We're searching for the strain along [100] under uniaxial stress that gives SiO2 (rutile) a minimum direct gap of 7.791 eV, plus or minus 0.010 eV, by running G0W0@PBE in VASP at several settings. The structures weren't relaxed again. They had been relaxed with PBE before. Runs exist for -1.6, -0.8, 0, +0.8 and +1.6 %. Those are the only settings we can pick from.

We start at 0 % and get 7.770 eV. That's too low, but one run doesn't tell us which way to go, so we try -0.8 % next. It gives 7.819 eV. The search stops with no setting found. The two neighbours -0.8 % and 0 % bracket the target, 7.791 eV, but both results are outside the tolerance. We report 0 % as the closest, at 7.770 eV, and note that a straight line between the two results reaches the target at about -0.34 %.